Calculations with optB86b-vdW in VASP are used to find, among 10 crystals that contain lead, one whose Fermi velocity is 10.58 ×10⁵ m/s within 0.30 ×10⁵ m/s. Candidates are taken one at a time. Earlier calculations provide the mean nearest-neighbour distance of every candidate, as listed in the following table.

```
candidate,structure,mean nearest-neighbour distance (Å)
GaPb,R-3m,3.223
GaPb,I-4m2,2.950
VGe2Pb,P4/mmm,2.625
LiPb,Fd-3m,3.204
GePb2C,R3m,2.453
GaPb,CsCl type,3.200
SiPb3,R3m,2.778
Zn2SnPb,Pm,2.770
GePb,zinc blende,2.777
In3Pb,Cmmm,3.308
```

For crystals that contain lead, previous results indicate that the mean nearest-neighbour distance and the Fermi velocity tend to rise together, a larger mean nearest-neighbour distance mostly accompanying a higher Fermi velocity. The next candidate is chosen with this in mind.

1. The first candidate is GePb, with a Fermi velocity of 8.24 ×10⁵ m/s.
2. The value is too low. A crystal with a larger mean nearest-neighbour distance is taken next, GaPb (I-4m2) (2.950 Å), and gives 10.32 ×10⁵ m/s.

This crystal matches the target within the tolerance and is the one sought.